**Selecting from films with (010) faces that contain germanium by density of states near the Fermi level**

The question here is which of 10 films with (010) faces that contain germanium has a density of states near the Fermi level of 0.712 states/eV per atom, within 0.010 states/eV per atom. The density of states near the Fermi level is calculated one candidate at a time with PBE in the unnamed plane-wave code. The following table lists the mean nearest-neighbour distance of each candidate, taken from earlier calculations.

| candidate | crystal structure | film | mean nearest-neighbour distance (Å) |
|---|---|---|---|
| NiPdGe2(010) | Pmn2_1 | 11.2 Å | 2.44 |
| TiNi4Si2Ge(010) | – | 12 Å, Ti at the surface | 2.34 |
| TiNbSiGe(010) | Cm | 5.4 Å | 2.50 |
| Hf2W10Si15Ge3(010) | – | 12 Å, Hf at the surface | 2.57 |
| SiGe2Pb(010) | Pmn2_1 | 8.5 Å | 2.48 |
| WSiGe(010) | Pmmn | 8.1 Å | 2.61 |
| Ni2Pt2SiGe3(010) | – | 11 Å, Si at the surface | 2.41 |
| Ti2SiGe(010) | C2/m | 5.5 Å | 2.64 |
| W2MoSi4Ge2(010) | Imm2 | 4.9 Å | 2.50 |
| ZrWSi2Ge2(010) | Amm2 | 7.1 Å | 2.61 |

For films with (010) faces that contain germanium, previous results indicate that the density of states near the Fermi level is mostly higher where the mean nearest-neighbour distance is larger. This trend is used to choose candidates.

A first calculation, for NiPdGe2(010), yields 0.457 states/eV per atom.

The result lies below the target. We therefore move to a larger mean nearest-neighbour distance and calculate Hf2W10Si15Ge3(010) (2.57 Å), which yields 0.680 states/eV per atom.

To bring the value up, we go to a larger mean nearest-neighbour distance. The candidate WSiGe(010), at 2.61 Å, gives 0.706 states/eV per atom.

This crystal is the one sought, and the search ends with three runs in total.